### Finding the biaxial strain in the (010) plane that gives W3MoSe8 (Pmm2) a chosen volume per atom

The task here is to find the biaxial strain in the (010) plane at which the volume per atom of W3MoSe8 (Pmm2) comes to 20.00 Å³, within 0.05 Å³. We answer it by calculation with PBE+D3(BJ) in GPAW. Calculations are available only at the following settings: -1.5, -0.75, 0, +0.75 and +1.5 %.

The search starts at 0 %, where the calculation gives 19.78 Å³. It helps here to recall that stretching a crystal usually gives it more volume. The value obtained so far is too low, so the next run uses +0.75 %, on the side this indicates, and yields 20.02 Å³.

That is within the tolerance, and the search stops here. Exactly 20.00 Å³ would lie, by interpolation between the runs, at about +0.688 %.